Search among crystals of space group P3m1 for a given band gap

Search among 8 crystals of space group P3m1 for a band gap of 0.29 eV, within 0.04 eV. Each candidate is calculated separately with PBE+D3, using Quantum ESPRESSO 7.5.

For each candidate, the formation energy is already available from previous calculations:

\begin{tabular}{lr}
\hline
candidate & formation energy (eV/atom) \\
\hline
Al2SbAs & -0.278 \\
MgZnCdTe3 & -0.543 \\
Ga2SbAs & -0.215 \\
Zn2SbI & -0.220 \\
AlGaInP3 & -0.420 \\
MgZnCdS3 & -1.013 \\
AlGaInSb3 & -0.132 \\
Zn2AsI & -0.341 \\
\hline
\end{tabular}

Among crystals of space group P3m1, a higher formation energy has mostly gone with a smaller band gap in earlier results. The search uses this as a guide.

1. We start with MgZnCdTe3. The result is 1.06 eV.
2. Too high. Next is a crystal with a higher formation energy, namely Ga2SbAs (-0.215 eV/atom), which gives 0.00 eV.
3. Linear estimate: formation energy about -0.305 eV/atom. Nearest remaining candidate: Al2SbAs, -0.278 eV/atom. Result: 0.32 eV.

This is the crystal that was looked for. The search took three runs.